This search looks among 12 crystals of two elements for one whose elastic constant C44 equals 52.93 GPa, within 5.00 GPa. Candidates are calculated one after the other with PBEsol in VASP. For each candidate, the volume per atom is already known from previous calculations and is listed below.

<table>
<tr><th>candidate</th><th>structure</th><th>volume per atom (Å³)</th></tr>
<tr><td>Si3Ge</td><td>P-3m1</td><td>20.62</td></tr>
<tr><td>Si3Ge</td><td>R3m</td><td>20.64</td></tr>
<tr><td>CsF</td><td>CsCl type</td><td>23.15</td></tr>
<tr><td>MoGe</td><td>WC type</td><td>15.55</td></tr>
<tr><td>NiTe2</td><td>Pa-3</td><td>20.95</td></tr>
<tr><td>WPb2</td><td>P6_222</td><td>21.65</td></tr>
<tr><td>Ni3Cu</td><td>Cu3Au type</td><td>10.59</td></tr>
<tr><td>BaHg</td><td>CsCl type</td><td>34.16</td></tr>
<tr><td>ZrSe</td><td>NiAs type</td><td>19.31</td></tr>
<tr><td>NbW2</td><td>I4/mmm</td><td>16.23</td></tr>
<tr><td>NbPt3</td><td>Cu3Au type</td><td>15.40</td></tr>
<tr><td>LiGa</td><td>Fd-3m</td><td>14.55</td></tr>
</table>

Among crystals of two elements, a larger volume per atom has mostly gone with a lower elastic constant C44 in earlier results. This trend guides the choice of candidates.

The first calculation is for WPb2. Its elastic constant C44 comes out as 37.02 GPa. To bring the value up, the next candidate should have a smaller volume per atom. The choice is Si3Ge (R3m), at 20.64 Å³, which gives 53.85 GPa. This crystal is the one that was looked for, so the search ends here.